## Value of thickness of a film with (10-10) faces giving a required density of states near the Fermi level for Ti (P6/mmm)

Runs with rev-vdW-DF2 in CP2K determine at which thickness of a film with (10-10) faces the density of states near the Fermi level of Ti (P6/mmm) comes to 1.221 states/eV per atom, within 0.020 states/eV per atom. All calculations used structures relaxed earlier with PBE. No settings other than 6.6, 10.6, 14.5 and 18.5 Å are available for runs.

At 10.6 Å the result is 1.305 states/eV per atom. This is too high, and one run does not show which way to go. A second run at 18.5 Å gives 1.151 states/eV per atom. Between 10.6 Å and 18.5 Å the target is crossed. The run at 14.5 Å gives 1.212 states/eV per atom. This meets the target within the tolerance. The search ends after three runs.

The runs, in the order in which they were carried out, are as follows.

\begin{tabular}{lr}
\hline
thickness (Å) & DOS within 0.2 eV of the Fermi level (states/eV per atom) \\
\hline
10.6 & 1.305 \\
18.5 & 1.151 \\
14.5 & 1.212 \\
\hline
\end{tabular}